This search uses PBEsol in VASP 6.6.1 to find the share of Na replaced by Li at which Na5ReO6 (C2/m) reaches a mean nearest-neighbour distance of 2.077 Å within 0.006 Å. The calculations can only be run at the following settings: 0, 40, 80 and 100 %.

We begin at 40 % and obtain 2.016 Å.

We are below the target. To learn which way to go, we need a second run, and at 0 % it gives 2.076 Å.

That is close enough to the target of 2.077 Å, and no further runs were needed. In total the search took two runs.